**Finding the pressure that sets the lattice parameter c of RuWO5 (I4mm)**

Goal: find the pressure that gives RuWO5 (I4mm) a lattice parameter c of 8.741 Å, to within 0.020 Å. Each run is a PET-OMat-S calculation in UPET 0.3.1. The search is limited to 0, 1.5, 3 and 6 GPa. Runs at other settings are not possible.

Starting at 3 GPa yields 8.553 Å. The current value is too low, and pressure usually shortens the lattice parameters. We therefore try 1.5 GPa and get 8.673 Å. A linear estimate from the last two runs points to about 0.6 GPa. We run the nearest setting, 0 GPa, and get 8.744 Å. That is close enough to 8.741 Å. The search stops after three runs.